Target: a density of 20.72 g/cm³ ± 0.03 g/cm³ for Re (hcp). Setting varied: pressure. Method: optB88-vdW in VASP. Runs are available only at 0, 2.5, 5, 7.5 and 10 GPa.

Run 1 at 0 GPa: 20.58 g/cm³. Because pressure raises the density, a value that is too low calls for a move toward 2.5 GPa. That run gives 20.72 g/cm³. This meets the target of 20.72 g/cm³ within the allowed deviation. No further runs are needed.